# A search among films with (110) faces for a chosen ionisation energy

Which of 10 films with (110) faces has an ionisation energy of 5.331 eV, within 0.040 eV? To find out, the ionisation energy is calculated with MS2 in GPAW for one candidate at a time. The geometries entering these calculations come from an earlier relaxation with PBEsol. For each candidate, the band gap is already known from earlier calculations, and we list it below.

```
candidate,crystal structure,film,band gap (eV)
PbS(110),rock salt,12.5 Å,1.14
Ga2SbAs(110),–,"8 Å, Sb at the surface",0.55
In2SbAs(110),–,"9 Å, Sb at the surface",0.70
CsCl(110),rock salt,14.6 Å,4.87
InN(110),–,"11 Å, In at the surface",0.48
ZnCdTe2(110),I-42d,11.1 Å,1.74
ZnSe(110),zinc blende,17.9 Å,1.99
GaCuSe2(110),I-42d,4.0 Å,2.07
Al2Ga5N7(110),–,"11 Å, Al at the surface",1.85
Ga5In2N7(110),–,"11 Å, In at the surface",0.35
```

We know from earlier results that, within films with (110) faces, a larger band gap usually comes with a higher ionisation energy, and we let this guide the choice.

Our first calculation is for ZnSe(110), and the result is 5.818 eV. The result lies above the target, and we therefore turn to a crystal with a smaller band gap: In2SbAs(110), whose band gap is 0.70 eV. It gives 4.574 eV. A straight line through the last two results puts the target at a band gap of about 1.48 eV. Of the candidates left, ZnCdTe2(110) comes nearest, at 1.74 eV, and it gives 5.325 eV. This is close enough to the target of 5.331 eV, so this is the crystal we set out to find.